This section searches 16 crystals that contain scandium for one whose formation energy is −3.19 eV/atom, within 0.10 eV/atom. Each candidate is calculated in turn with r2SCAN+rVV10 in VASP 6.6.1.

Earlier calculations provide the mean nearest-neighbour distance for every candidate, as listed in the table.

```
candidate,structure,mean nearest-neighbour distance (Å)
YSc4GaN6,Cm,2.19
YScGaN3,Imm2,2.20
Sc2Ge2Se5,P-3m1,2.71
ScGe2SbTe5,R3m,2.87
Sc2SeO2,I4/mmm,2.28
ScHfSb,P4/nmm,2.95
YScInN3,Imm2,2.30
ScGeBi3Se7,P3m1,2.80
Sc3Ge2BiTe8,Pm,2.88
ScPbPI2,P-6m2,2.95
Sc4GeTe7,P-3m1,2.89
ScGe2BiS5,R3m,2.56
ScAlO3,cubic perovskite,1.95
Sc2Ge2O5,P-3m1,2.19
ScGe3BiTe6,R3m,2.87
ScInN2,R3m,2.11
```

Earlier results for crystals that contain scandium show that those with a larger mean nearest-neighbour distance mostly have a higher formation energy. This guides the choice of the next candidate.

For the first candidate, YScGaN3, the calculated formation energy is −1.43 eV/atom. This is above the target, and ScAlO3 is chosen next for its smaller mean nearest-neighbour distance of 1.95 Å. It yields −3.28 eV/atom. This matches the target of −3.19 eV/atom, so the search stops with this crystal.